**Searching among crystals of space group F-43m that contain germanium for a given minimum optical phonon frequency**

We are given 13 crystals of space group F-43m that contain germanium and wish to find one whose minimum optical phonon frequency lies within 6.00 cm⁻¹ of 62.14 cm⁻¹. The minimum optical phonon frequency is computed for a single candidate at a time, with PET-OMat-S in UPET. We begin with the volume per atom of each candidate, known from previous calculations and set out below.

```
candidate  volume per atom (Å³)
SiGe5N8                     9.9
Zn2AuGe                    17.3
MnCoNiGe                   12.0
ZnRhIrGe                   14.1
Mn4GeS8                    16.4
MnCoRhGe                   13.0
TiMnRhGe                   13.4
MnNiRhGe                   13.2
Ge7Sn8C                    28.1
MnAgPtGe                   16.1
Cr4GeS8                    16.3
ZnCd2Ge                    20.6
Mg2AuGe                    18.9
```

Among crystals of space group F-43m that contain germanium, a larger volume per atom has mostly gone with a lower minimum optical phonon frequency in earlier results, and this guides which candidate to try.

1. For the first candidate, MnNiRhGe, we obtain a minimum optical phonon frequency of 122.15 cm⁻¹.
2. The result is above the target. The next candidate should have a larger volume per atom, and Zn2AuGe, at 17.3 Å³, gives 66.02 cm⁻¹.

This is the crystal that meets the target of 62.14 cm⁻¹, and we stop after two runs.